I looked for an ionisation energy of 4.70 eV, within 0.04 eV, among 11 films with (11-20) faces. Each candidate was calculated in turn, using HSEsol in VASP 6.6.1. All crystal structures come from an earlier relaxation with PBEsol.

Below is what earlier calculations give for the band gap of each candidate.

| candidate | crystal structure | film | band gap (eV) |
|---|---|---|---|
| GaInAs2(11-20) | R3m | 8.3 Å | 1.662 |
| GeTe(11-20) | R3m | 4.2 Å | 0.810 |
| Ga4InSbAs4(11-20) | R3m | 8.3 Å | 1.447 |
| Mg3ZnO4(11-20) | R-3m | 7.5 Å | 2.810 |
| Sn2TeSe(11-20) | R-3m | 4.3 Å | 1.587 |
| In20As3P15N2(11-20) | – | 10 Å, N at the surface | 1.392 |
| Al2CO(11-20) | P-6m2 | 3.5 Å | 3.099 |
| AlIn2AsP2(11-20) | P3m1 | 8.2 Å | 1.850 |
| In3SbAsP(11-20) | P3m1 | 8.7 Å | 1.507 |
| Mg3P2(11-20) | P-3m1 | 10.3 Å | 1.465 |
| Cd2HgTe2Se(11-20) | P3m1 | 6.7 Å | 1.942 |

The choice follows a trend seen for films with (11-20) faces: where the band gap is larger, the ionisation energy is mostly higher too.

The first run was for Ga4InSbAs4(11-20). It gave an ionisation energy of 5.26 eV.

The value was too high, so the next candidate needed a smaller band gap. GeTe(11-20) has 0.810 eV. Its result was 4.70 eV.

That matches 4.70 eV within the tolerance. This is the one. It took two runs.